At what share of Ta replaced by Nb does the lattice parameter a of Ta2O5 (Pbam) come to 5.7682 Å, within 0.0007 Å? To answer this, we carried out BLYP calculations with SIESTA 5.4.2. The setting can take only the values 0, 25, 50, 75 and 100 %, and no other values were available for the calculations.

We started at 25 %, which gives 5.7747 Å.

Because the value is too high and one run gives no direction, we made a second run at 75 %. This yields 5.7684 Å. That result lies within the tolerance, so the search stops after two runs.